Search over thickness of a film with (11-20) faces for a wanted mean nearest-neighbour distance of Al2AsP (R3m)

The question was at which thickness of a film with (11-20) faces the mean nearest-neighbour distance of Al2AsP (R3m) reaches 2.394 Å, within 0.001 Å. It was answered by calculations with PBE in VASP 6.6.1. No runs can be made at settings other than 6, 9.9, 13.9 and 17.9 Å.

First, a run at 6 Å was made, giving 2.382 Å. Since the first run already used an extreme setting and its value came out too low, the search could only continue in one direction. The next run was made at 9.9 Å, which gave 2.383 Å. The last step went the right way but not far enough, so 13.9 Å, further on, was run next. It gave 2.390 Å. Going further in the same direction, a run at 17.9 Å was made, giving 2.394 Å. With this result the target of 2.394 Å is reached within the tolerance, and the search was ended after four runs.

All runs described above are listed below in the order in which they were made.

\begin{tabular}{lr}
\hline
thickness (Å) & mean nearest-neighbour distance (Å) \\
\hline
6 & 2.382 \\
9.9 & 2.383 \\
13.9 & 2.390 \\
17.9 & 2.394 \\
\hline
\end{tabular}